The aim here is to find the thickness of a film with (101) faces at which BeO (P4_2/mnm) has a minimum direct gap of 6.925 eV, to within 0.010 eV, using HSE06 in the unnamed plane-wave code. Runs can be carried out at 4.6, 7, 9.3 and 11.6 Å but not in between or beyond these settings.

A first calculation at 7 Å yields 7.076 eV. The value is above the target. One run alone cannot tell us the direction, so we try 11.6 Å next and obtain 7.187 eV. We went the wrong way, so the next run goes to 4.6 Å instead. It gives 6.923 eV. The result falls within the tolerance, which completes the search in three runs.